We look for the strain along [0001] under uniaxial stress that brings the volume per atom of WMoS4 (P-6m2) to 17.81 Å³, to within 0.04 Å³, with PBE+D3(BJ) calculations run in GPAW. You can run the calculation at 0, +1.2, +2.4 and +3.6 %, but at no other setting.

The run at +1.2 % comes first and returns 17.52 Å³. So far the result is too low, and stretching a crystal usually gives it more volume. The search therefore moves to +2.4 % and obtains 17.72 Å³.

The target is still not reached after a step in the right direction, so the next run is at +3.6 %: 17.92 Å³. No setting reaches the target 17.81 Å³ within the tolerance. The target lies between the results for the neighbouring settings +2.4 % and +3.6 %, and the closer one is +2.4 % with 17.72 Å³. Linear interpolation puts the target at about +2.9 %.